**Finding the biaxial strain in the (0001) plane at which Ti4AlInC2 (P-6m2) attains a chosen strain normal to the plane**

At what biaxial strain in the (0001) plane does Ti4AlInC2 (P-6m2) reach a strain normal to the plane of −0.746 %, within 0.200 %? I addressed this with a series of PET-OMAD-S calculations in UPET 0.3.1. Calculations can be carried out only at the following settings: -3, -1.5, +1.5 and +3 %.

The first run, at −3 %, gave 1.724 %. It is known that a crystal that is stretched in a plane usually gets thinner across it. As my value so far was too high, I moved to −1.5 %, where the calculation gave 0.830 %. From a linear estimate through the last two points, the target should lie at roughly +1.1 %. I chose +1.5 % as the nearest available setting, which gave −0.716 %. This is close enough to −0.746 % to fall within the tolerance, so no further runs were needed.